# The share of Al replaced by Sc at which AlN (zinc blende) reaches a given volume per atom

The target is a volume per atom of 12.2 Å³ for AlN (zinc blende), within 0.2 Å³. The setting to vary is the share of Al replaced by Sc. Each run uses PBEsol in VASP 6.6.1. We can run the calculation at 0, 25, 50, 75 and 100 % only.

Start at 25 %. The result is 11.4 Å³.

This is below the target. With only one run, the direction is unclear. So we also run at 50 %. The result is 12.3 Å³. The result is close enough to 12.2 Å³. The search ends after two runs.